The share of Te replaced by Se required for the formation energy of ZnCu2GeTe4 (I-4) to reach -0.3181 eV/atom, within a tolerance of 0.0080 eV/atom, is located by a series of SevenNet-l3i5 runs in SevenNet. Runs could be performed at 0, 25, 50, 75 and 100 % only.

The search is started at 0 %, where -0.2037 eV/atom is obtained. The value from the first run at an extreme setting was found to be too high, which left settings on one side only. 25 % was taken next and gave -0.2374 eV/atom.

From a straight line through the two most recent results, the target is expected at about 85 %. At 75 %, the nearest available setting, -0.3201 eV/atom is obtained. The target of -0.3181 eV/atom is thus met within the tolerance, and no further runs were required.